## Dependence of the mean nearest-neighbour distance of KLiNb2O6 (R3m) on the biaxial strain in the (0001) plane and choice of a working point

We look for the biaxial strain in the (0001) plane that brings the mean nearest-neighbour distance of KLiNb2O6 (R3m) to 1.9202 Å within 0.0005 Å, calculating with SCAN in VASP. We can perform runs at -1.6, -0.8, 0 and +0.8 %, but at no other settings.

Run 1 is made at 0 %. It gives 1.9218 Å. Because stretching a crystal usually moves its atoms apart, a result that is too high tells us which side to search next. The protocol takes -1.6 % and obtains 1.9159 Å. From the last two results a linear estimate of -0.43 % follows. The nearest available setting to this is -0.8 %, which gives 1.9192 Å. The search ends without a match. Between -0.8 % and 0 % there is no further setting, and the target of 1.9202 Å lies between their results. Neither is close enough. The nearer result belongs to -0.8 %, namely 1.9192 Å. Interpolating linearly, the target would be reached at about -0.49 %.